Tuning the band gap of ZrHfO4 (P-4m2) by biaxial strain in the (001) plane

This search looks for the biaxial strain in the (001) plane at which ZrHfO4 (P-4m2) has a band gap of 4.030 eV, within 0.020 eV. Each run uses PBEsol in Quantum ESPRESSO. Before these calculations, all structures had been relaxed with PBE. Runs are available only at -1, 0, +1 and +2 %.

The first setting is +2 %. It gives 3.826 eV. The starting setting was the most extreme one available. Its value fell short of the target. Settings on the far side do not exist, so the search moved the other way. With +1 %, the value is 4.022 eV. The target of 4.030 eV is reached within the tolerance. The search ends here after two runs.